At which biaxial strain in the (0001) plane does Mg3Au (P6_3/mmc) attain a mean nearest-neighbour distance of 2.752 Å, within 0.001 Å? PBE calculations in GPAW address this. Runs are available at -1.6, -0.8, 0, +0.8 and +1.6 % and at no intermediate values.

Starting from -1.6 %, the result is 2.743 Å. The value so far is too low. Since stretching a crystal usually moves its atoms apart, the next run uses -0.8 % and gives 2.748 Å. The linear estimate from the last two runs is about -0.16 %. At 0 %, nearest to it, the result is 2.752 Å. The result agrees with the target of 2.752 Å within the tolerance, and the search is complete.